Among 12 crystals that contain titanium, we searched for one with a formation energy of -1.63 eV/atom to within 0.10 eV/atom. Each candidate was calculated in turn with PBEsol as implemented in Quantum ESPRESSO 7.5.

The mean atomic mass of each candidate is already known and is listed below.

```json
[
  {"candidate": "TiNiSn (half-Heusler)", "mean atomic mass (u)": 75.1},
  {"candidate": "Ti3Cu5IrW (Amm2)", "mean atomic mass (u)": 83.7},
  {"candidate": "TiNbO4 (Pmn2_1)", "mean atomic mass (u)": 34.1},
  {"candidate": "Ti2SnPbS6 (P4/mmm)", "mean atomic mass (u)": 61.4},
  {"candidate": "Ti3Co7Mo3 (R3m)", "mean atomic mass (u)": 64.9},
  {"candidate": "BaTi2PbO6 (Fm-3m)", "mean atomic mass (u)": 53.6},
  {"candidate": "TiV3O6 (R3)", "mean atomic mass (u)": 29.7},
  {"candidate": "Ba2SrTi3O9 (P4/mmm)", "mean atomic mass (u)": 43.3},
  {"candidate": "TiNbSi4 (Pmma)", "mean atomic mass (u)": 42.2},
  {"candidate": "HfTi5Ga4 (P4/m)", "mean atomic mass (u)": 69.7},
  {"candidate": "TiMo6 (Fmmm)", "mean atomic mass (u)": 89.1},
  {"candidate": "TiO (WC type)", "mean atomic mass (u)": 31.9}
]
```

Earlier results for crystals that contain titanium show that those with a higher mean atomic mass mostly have a higher formation energy. This trend guides the choice of candidates.

We started with Ti3Cu5IrW, which gave -0.09 eV/atom.

To lower the result, the next candidate needed a lower mean atomic mass. Ti2SnPbS6, with 61.4 u, gave -0.78 eV/atom.

A straight line through the last two results puts the target at a mean atomic mass of about 33.9 u. Of the remaining candidates, TiNbO4 comes nearest, at 34.1 u, and it gave -2.88 eV/atom.

Drawing a straight line through the last two results gives a mean atomic mass of about 50.4 u for the target. We chose BaTi2PbO6, at 53.6 u, and obtained -2.81 eV/atom.

After four runs, no candidate met the search criterion. The values obtained, together with the selection rule, place the mean atomic mass of the sought crystal between 53.6 u and 61.4 u. No remaining untested crystal has a mean atomic mass in that range. The nearest value, -0.78 eV/atom, was obtained for Ti2SnPbS6.